At what pressure does the lattice parameter a of Al4Ni (C2/m) come to 8.872 Å, within 0.020 Å? To find out, we ran EAM calculations in LAMMPS at several settings. Because runs can only be done at 0, 5, 10 and 15 GPa, the question has to be settled at one of these settings.

At 0 GPa, the first calculation yields 9.179 Å. Our current value is too high. Physics points the way here: pressure usually shortens the lattice parameters. Following that, we moved to 5 GPa and obtained 9.022 Å. The linear estimate from the last two runs is about 9.8 GPa. The closest setting we can use is 10 GPa, which yields 8.905 Å. Since the last run approached the target without reaching it, we move on to 15 GPa and obtain 8.861 Å. This meets the tolerance, and the search is finished. By interpolation between the runs, exactly 8.872 Å corresponds to about 13.75 GPa.